Among 14 crystals of three elements, I looked for one with a minimum direct gap of 1.21 eV within 0.08 eV, calculating the minimum direct gap with PBE+D3 in CP2K for one candidate at a time. The formation energy of every candidate is known from earlier calculations and is given in the following table.

```json
[
  {"candidate": "NaAlS2 (I4_1/amd)", "formation energy (eV/atom)": -1.2416},
  {"candidate": "KInSe2 (I-42d)", "formation energy (eV/atom)": -0.9552},
  {"candidate": "Al2SbAs (P3m1)", "formation energy (eV/atom)": -0.2924},
  {"candidate": "K2IBr (P4/mmm)", "formation energy (eV/atom)": -1.8678},
  {"candidate": "SnPbCl6 (R3)", "formation energy (eV/atom)": -1.1039},
  {"candidate": "In2SeS (R3m)", "formation energy (eV/atom)": -0.5931},
  {"candidate": "AlBP2 (P3m1)", "formation energy (eV/atom)": -0.2928},
  {"candidate": "Sn4SeS7 (Cm)", "formation energy (eV/atom)": -0.4208},
  {"candidate": "LiInSe2 (I-42d)", "formation energy (eV/atom)": -0.9265},
  {"candidate": "Ga2BP3 (P3m1)", "formation energy (eV/atom)": -0.2575},
  {"candidate": "Ca4Te3Se (P-4m2)", "formation energy (eV/atom)": -1.5037},
  {"candidate": "GaAgTe2 (I-42d)", "formation energy (eV/atom)": -0.2695},
  {"candidate": "BaGeO3 (R32)", "formation energy (eV/atom)": -1.8206},
  {"candidate": "ZnPbTe2 (P3m1)", "formation energy (eV/atom)": -0.3718}
]
```

Within crystals of three elements, earlier calculations show that the minimum direct gap mostly moves against the formation energy, such that a higher formation energy means a smaller minimum direct gap. The search followed this trend.

1. I started the search with SnPbCl6, whose minimum direct gap came out as 2.42 eV.
2. The result lies above the target, which calls for a higher formation energy. I took AlBP2, at -0.2928 eV/atom, and its calculation gave 0.93 eV.
3. Drawing a straight line through the two most recent points, I expect the target at a formation energy of roughly -0.4452 eV/atom. I therefore calculated Sn4SeS7, whose formation energy of -0.4208 eV/atom is the closest left, and obtained 1.09 eV.
4. A straight line through the last two results puts the target at a formation energy of about -0.5168 eV/atom. Of the remaining candidates, In2SeS comes closest, at -0.5931 eV/atom, and it gave 0.45 eV.
5. The result for In2SeS moved away from the target, contrary to the rule of thumb, so the formation energy is evidently not all that matters. I continued the search nonetheless. With the result too low, I selected KInSe2, which has a lower formation energy of -0.9552 eV/atom. It yielded 1.22 eV.

This crystal is therefore the one I was looking for.